**Which of the crystals that contain germanium has the wanted band gap**

To find a crystal with a band gap of 2.68 eV, within 0.10 eV, among 10 crystals that contain germanium, we calculate the band gap of the candidates one by one, with HSE06 in the unnamed code. The geometry of each crystal comes from an earlier relaxation with rVV10.

The table below lists the known mean atomic mass of each candidate.

| candidate | structure | mean atomic mass (u) |
|---|---|---|
| HgGe2Br6 | P-3m1 | 91.70 |
| CdGe2Br6 | P-3m1 | 81.90 |
| Ge7SnTe4 | Cm | 94.79 |
| GeSnBi4S8 | C2/m | 91.70 |
| Ga4GeTe7 | P-3m1 | 103.73 |
| Ge3Sn5Te4 | Cm | 110.15 |
| Ge2As2Te5 | P3m1 | 103.68 |
| GaGeSnSbTe5 | P3m1 | 113.42 |
| GeSe | Pnma | 75.80 |
| GeO | Cmc2_1 | 44.31 |

Among crystals that contain germanium, a higher mean atomic mass has mostly gone with a smaller band gap in earlier results. We use this to decide which candidate to try. First we calculate Ga4GeTe7 and obtain 0.00 eV. That is too low, so we turn to a crystal with a lower mean atomic mass: GeSe, whose mean atomic mass is 75.80 u. It gives 1.38 eV. If we draw a straight line through the last two results, the target falls at a mean atomic mass of roughly 49.49 u. The closest candidate left is GeO, at 44.31 u, which yields 2.73 eV. This is the crystal we were looking for, and the search ends here.